The pressure is sought at which BaCaHf2O6 (P4/mmm) has a band gap of 3.65 eV within 0.01 eV. Each run is a PBE calculation in GPAW. The accessible settings are limited to 0, 3, 6 and 9 GPa.

A first run at 0 GPa yields 3.59 eV. With the first run at an extreme setting giving too low a value, the search can continue on one side only. It continues with 3 GPa, which gives 3.62 eV. By a straight line through the last two results, the target lies at about 6.0 GPa. Run at the nearest setting, 6 GPa: 3.65 eV. The result is within the tolerance, so the search stops here, after three runs.